Here we search 8 crystals of space group Imm2 for a minimum optical phonon frequency of 42.31 cm⁻¹. The tolerance is 6.00 cm⁻¹. We calculate one candidate after the other with PBE in VASP 6.6.1.

The table below lists the bulk modulus for every candidate, taken from earlier calculations.

| candidate | bulk modulus (GPa) |
|---|---|
| AlGa2AsP2 | 73.0 |
| TaNbN2 | 324.6 |
| ZnCdHgTe3 | 37.3 |
| Al2GaSb2As | 52.1 |
| Ga5SbP4 | 67.8 |
| TaNbP2 | 196.4 |
| B3PN2 | 259.9 |
| Mg3Se2S | 48.6 |

Among crystals of space group Imm2, a higher bulk modulus mostly goes with a higher minimum optical phonon frequency, according to earlier results. That helps us pick the next candidate. We begin with B3PN2 and get 369.31 cm⁻¹. That is too high. So next we pick a crystal with a lower bulk modulus: ZnCdHgTe3, at 37.3 GPa. It gives 25.19 cm⁻¹. Draw a straight line through the last two results. It reaches the target near a bulk modulus of 48.4 GPa. The closest remaining candidate is Mg3Se2S (48.6 GPa), and it gives 73.69 cm⁻¹. After three runs, the search stops here without a match. The results so far, read together with the rule that guided the search, put the wanted bulk modulus between 37.3 GPa and 48.6 GPa. None of the untried candidates falls in that range. The closest result was for ZnCdHgTe3, at 25.19 cm⁻¹.